At which pressure does the mean nearest-neighbour distance of HfTi4Se10 (P-3m1) reach 2.557 Å, within 0.002 Å? Calculations with PBE+D3(BJ) in GPAW 26.7.0 answer this. We can compute the crystal only at 0, 1.5, 3, 4.5 and 6 GPa.

At 6 GPa, the calculation returns 2.532 Å.

The value so far is too low. Since pressure usually brings the atoms closer together, the next run moves to 3 GPa, which gives 2.549 Å.

A straight line through the last two runs reaches the target at about 1.6 GPa. The nearest available setting is 1.5 GPa, and it gives 2.558 Å.

That is within the tolerance, so the search stops here.

For reference, the table gathers all of these runs in the order they happened.

| pressure (GPa) | mean nearest-neighbour distance (Å) |
|---|---|
| 6 | 2.532 |
| 3 | 2.549 |
| 1.5 | 2.558 |